At which biaxial strain in the (100) plane does the mean nearest-neighbour distance of Si3GeSeN4O (P1) reach 1.766 Å within 0.001 Å? Determined by calculations with CHGNet 0.3.0+D3(BJ) in the chgnet package. Of all settings, only -1.5, -0.75, 0, +0.75 and +1.5 % can be used for runs.

At 0 %: 1.773 Å.

The value so far is too high. Since stretching a crystal usually moves its atoms apart, the next setting is -1.5 %, which gives 1.766 Å. That matches 1.766 Å within tolerance, and the search stops here, after two runs.